## Screening crystals that contain potassium for a target band gap

Among 12 crystals that contain potassium, the search looks for a band gap of 2.1 eV, within 0.2 eV. Each candidate is calculated in turn with HSE06 in VASP. Structures were relaxed beforehand with PBEsol. The mean atomic mass of each candidate is already known:

```
candidate             mean atomic mass (u)
K2Zn2O3 (P2_1/c)                        37
K3NaTe2O6 (P-3)                         41
KHF2 (I4/mcm)                           20
KLaHf2O6 (Amm2)                         63
K2HfF6 (C2/c)                           41
CsKMnF4 (I4mm)                          43
K4TaInCl12 (R-3m)                       49
K2SnBr6 (Fm-3m)                         75
KNaTe (half-Heusler)                    63
KNa7Se4 (P-43m)                         43
K5ICl4 (R-3m)                           46
K2PbO3 (Cmcm)                           56
```

Earlier results for crystals that contain potassium show that those with a higher mean atomic mass mostly have a smaller band gap. This guides the choice here.

CsKMnF4 is run first and yields 4.3 eV. Above the target. A higher mean atomic mass is tried with K2PbO3 (56 u), which gives 2.6 eV. Too high. Next comes KLaHf2O6, with a higher mean atomic mass of 63 u, giving 5.1 eV. For KLaHf2O6, the result moved away from the target. Mean atomic mass does not tell the whole story, so the search continues. The next candidate is K2SnBr6, selected for its higher mean atomic mass of 75 u, since the previous value was too high. Its result is 2.1 eV. This is the crystal the search was for, and no further candidate is checked.